We seek, among 9 crystals of space group I-4m2, one with a formation energy of -0.307 eV/atom (tolerance 0.070 eV/atom). Candidates are calculated one by one with vdW-DF-cx in SIESTA. The candidates are listed below with their mean atomic mass, which is known beforehand.

| candidate | mean atomic mass (u) |
|---|---|
| Y2AsPSe8 | 76.29 |
| SnBN2Cl | 38.60 |
| Lu2H2C | 72.79 |
| Y2AsPS8 | 45.02 |
| TiBN2Cl | 24.43 |
| Cu4SiGeO8 | 34.49 |
| Y2AsPO8 | 34.31 |
| Mg2Zn3O5 | 32.47 |
| Al3SbAs2 | 58.76 |

Among crystals of space group I-4m2, a higher mean atomic mass has mostly gone with a higher formation energy in earlier results, and we use this to choose.

Starting with Mg2Zn3O5, the calculated formation energy is -2.153 eV/atom. The value is too low. Moving to a higher mean atomic mass, Lu2H2C (72.79 u) gives -0.200 eV/atom. Since the value exceeds the target, we choose a lower mean atomic mass: Al3SbAs2 (58.76 u), which gives -0.350 eV/atom. The result agrees with the target of -0.307 eV/atom within the tolerance, so this is the crystal sought.